### Which of the crystals of two elements has the desired linear thermal expansion coefficient at 300 K?

Among 12 crystals of two elements, I looked for one with a linear thermal expansion coefficient at 300 K of 9 ×10⁻⁶/K (within 1 ×10⁻⁶/K), calculating candidates one by one with LDA in VASP. The table below gives the Debye temperature of the candidates, taken from earlier calculations.

```
candidate           elastic Debye temperature (K)
SiGe (zinc blende)                         454.44
CaTe (rock salt)                           259.28
YRh (CsCl type)                            268.06
MgO (zinc blende)                          598.89
HfB2 (P6/mmm)                              734.01
PbSe (rock salt)                           210.58
CaHg (CsCl type)                           202.65
MgHg (CsCl type)                           159.69
SrHg (CsCl type)                           165.41
BaSe (rock salt)                           218.92
Be5Pt (F-43m)                              759.75
ZnSe (zinc blende)                         285.10
```

The choice of the next candidate is guided by earlier results for crystals of two elements, in which a higher Debye temperature mostly coincided with a smaller linear thermal expansion coefficient at 300 K.

For the first candidate, BaSe, the linear thermal expansion coefficient at 300 K comes out as 13 ×10⁻⁶/K. Since the result is above the target, I chose a crystal with a higher Debye temperature, namely ZnSe (285.10 K), which gave 7 ×10⁻⁶/K. A linear estimate from the last two points places the target near a Debye temperature of 263.04 K. The closest remaining candidate is CaTe, at 259.28 K, which yielded 14 ×10⁻⁶/K. The value is too high. Moving to a higher Debye temperature, the next candidate was YRh, with 268.06 K, and it gave 9 ×10⁻⁶/K. With this result, the crystal sought has been found, after four runs.